In this part I wanted to find out at which biaxial strain in the (001) plane the effective hole mass of BrF3 (Cmc2_1) reaches 2.13 mₑ, within 0.01 mₑ. To answer this I ran calculations with PBE+D3(BJ) in VASP. Only -0.5, 0, +0.5 and +1 % could be used as settings in my runs.

My first run, at 0 %, gave 2.10 mₑ. The first result was too low. To see which direction would bring it up, I also calculated at +1 % and got 2.13 mₑ. The result is within the tolerance, which ended the search after two runs.